### Searching crystals that contain oxygen for a given density

The question here is which of 17 crystals that contain oxygen has a density of 4.9 g/cm³, within 0.3 g/cm³. We calculate the density one candidate at a time with PBE in VASP 6.6.1.

To guide the choice we have the mean atomic mass for all candidates, as listed here.

```
candidate	structure	mean atomic mass (u)
In2Te2O	P6_3/mmc	100.17
Si3O	Cu3Au type	25.06
CaAl2Si6O16	P1	20.74
Li4TaO	P6/mmm	37.45
IrO	zinc blende	104.11
YMg2O2	P4/mmm	33.90
InSbO	P-6m2	84.19
Bi3O	P6/mmm	160.73
GaO3	I4/mmm	29.43
HfAl3O4	Im-3m	40.43
Sr4Ta2O	P4/nmm	104.05
Mg2SnO3	R-3m	35.89
Be3Se2O	P6_3/mmc	33.50
In2Te2O	P6/mmm	100.17
TlO2	cubic Laves	78.79
MgCd3O4	Pmmm	53.19
SiO2	I-42m	20.03
```

Earlier results give a useful rule for crystals that contain oxygen: where the mean atomic mass is higher, the density is mostly higher as well. We let this guide the choice.

Starting with HfAl3O4, the density is 6.2 g/cm³.

Too high. SiO2, whose mean atomic mass is 20.03 u, is lower in mean atomic mass and gives 2.3 g/cm³.

The linear estimate from the last two results is a mean atomic mass of about 33.63 u. We take Be3Se2O (33.50 u), the closest one left, and get 4.2 g/cm³.

Linearly, the last two results point to a mean atomic mass near 38.46 u. The closest candidate still open is Li4TaO at 37.45 u, which gives 5.7 g/cm³.

The result exceeds the target. The next choice, YMg2O2, has a lower mean atomic mass of 33.90 u and gives 4.1 g/cm³.

With the value below the target, Mg2SnO3 is tried next for its higher mean atomic mass of 35.89 u. The result is 5.1 g/cm³.

This one works: Mg2SnO3 gives 5.1 g/cm³. That makes six runs altogether.